This brief searches 11 crystals that contain tellurium for a minimum direct gap of 2.602 eV within 0.100 eV. Candidates are calculated one by one with PBE0@PBE in GPAW. All structures were relaxed with PBEsol before these calculations. Known values of mean atomic mass for all candidates are as follows.

```json
[
  {"candidate": "Na3CaYTe4", "structure": "P-43m", "mean atomic mass (u)": 78.71},
  {"candidate": "MgZn2Te2Se", "structure": "Imm2", "mean atomic mass (u)": 81.54},
  {"candidate": "MgZnTe2", "structure": "P6_3mc", "mean atomic mass (u)": 86.22},
  {"candidate": "BaLiTeF", "structure": "P4/nmm", "mean atomic mass (u)": 72.72},
  {"candidate": "P2Te2O9", "structure": "Cc", "mean atomic mass (u)": 35.47},
  {"candidate": "Sr2MgTeO6", "structure": "C2/m", "mean atomic mass (u)": 42.31},
  {"candidate": "Zn3Te2S", "structure": "I-4m2", "mean atomic mass (u)": 80.57},
  {"candidate": "Zn3BeTe4", "structure": "P3m1", "mean atomic mass (u)": 89.44},
  {"candidate": "Y2TeSe2", "structure": "I-4m2", "mean atomic mass (u)": 92.67},
  {"candidate": "Cd3Te2S", "structure": "I-4m2", "mean atomic mass (u)": 104.08},
  {"candidate": "WTeO6", "structure": "P2_1/c", "mean atomic mass (u)": 50.93}
]
```

Earlier results for crystals that contain tellurium show that those with a higher mean atomic mass mostly have a smaller minimum direct gap, which guides the choice. The first candidate is P2Te2O9, with a minimum direct gap of 5.864 eV. Too high, so the search moves to a higher mean atomic mass and takes Cd3Te2S, with 104.08 u. The result is 2.036 eV. A linear estimate from the last two results places the target near a mean atomic mass of 93.94 u. The closest remaining candidate is Y2TeSe2, at 92.67 u, which gives 2.283 eV. By a linear estimate, the target corresponds to a mean atomic mass of about 77.93 u. Of the remaining candidates, Na3CaYTe4 is closest at 78.71 u. Its result is 4.121 eV. Drawing a straight line through the last two points gives a mean atomic mass of roughly 90.25 u. Nearest among the rest is Zn3BeTe4 (89.44 u), yielding 3.227 eV. Search closed without a match. On the results so far and the rule guiding the search, the wanted crystal should have a mean atomic mass between 89.44 u and 92.67 u, but none of the untried candidates falls within that range. The nearest result was that of Y2TeSe2, at 2.283 eV.